Which biaxial strain in the (0001) plane brings the Fermi velocity of Cu2TeSe (P-6m2) to 6.650 ×10⁵ m/s, give or take 0.020 ×10⁵ m/s? The answer comes from MS2 calculations in GPAW. The data set covers -3, -2, -1 and 0 % and no intermediate settings.

The search opens with a run at 0 %, which gives 6.696 ×10⁵ m/s. With the first run at an extreme setting and a result above the target, there is no room to go further out. The search continues with -1 % and obtains 6.639 ×10⁵ m/s. This is within the tolerance, so the search ends here.